Candidate by candidate, PBE+D3(BJ) calculations in GPAW test 11 crystals of space group Amm2 for a band gap within 0.060 eV of 0.362 eV. From earlier calculations, the formation energy of each candidate is known. The values are as follows.

```
candidate,formation energy (eV/atom)
Al3B3Sb2N4,-0.063
Ir2Br5Cl,-0.425
MgHg3S4,-0.558
AgSbPCl,-0.179
ScVTe10,-0.286
VInAs2Cl2,-0.435
MgZn2CdO4,-1.588
MgZn3S4,-1.032
MgCd3S4,-0.901
InB7N8,-0.736
Fe4Te3Se,-0.105
```

Among crystals of space group Amm2, a higher formation energy mostly goes with a smaller band gap, according to earlier results. The search uses this to pick its next candidate.

First up is ScVTe10, yielding 0.000 eV. That is too low, so we pick a crystal with a lower formation energy: MgHg3S4, with -0.558 eV/atom. It gives 0.298 eV. A straight line through the last two results puts the target at a formation energy of about -0.616 eV/atom. Of the remaining candidates, InB7N8 comes nearest with -0.736 eV/atom, and it gives 0.355 eV. This crystal fits the target, and the search finishes after three runs.